I went looking among 14 crystals that contain bismuth for one with a formation energy of -2.0146 eV/atom (tolerance 0.0900 eV/atom), running MACE 0.3.16 with MACE-MPA-0+D3(BJ) on one candidate after another. Here is the mean nearest-neighbour distance for each candidate, taken from earlier calculations:

```
candidate     structure  mean nearest-neighbour distance (Å)
Bi2SI2O           P-4m2                                2.878
Ba2TaBiO6        P2_1/c                                2.204
LiNbAlBiO6           Pm                                1.926
AlBiO3             P4mm                                1.942
Bi3Sb5              R3m                                2.955
Bi2Te2Se           R-3m                                3.058
InBiSe3             R3m                                2.798
BiAsTe2            P3m1                                2.954
Y2BiSb3Br2O8       I4mm                                2.331
MnBi2Te4           R-3m                                2.970
ScBiTeO2           I4mm                                2.391
PrBiTe2Cl2         P4mm                                2.952
Bi5SbTe8S            Cm                                3.017
BiAsTe2Se           R3m                                2.926
```

Earlier results for crystals that contain bismuth show that those with a larger mean nearest-neighbour distance mostly have a higher formation energy, so I used that to guide my choice.

1. I started with Y2BiSb3Br2O8, whose formation energy came out at -2.2584 eV/atom.
2. Too low. Next I took InBiSe3, whose mean nearest-neighbour distance is larger (2.798 Å), and got -0.4951 eV/atom.
3. From a linear estimate based on the last two results, the target should be near a mean nearest-neighbour distance of 2.396 Å. The closest remaining candidate is ScBiTeO2, at 2.391 Å, which gave -1.9911 eV/atom.

That makes this the crystal I was after, matching -2.0146 eV/atom closely enough.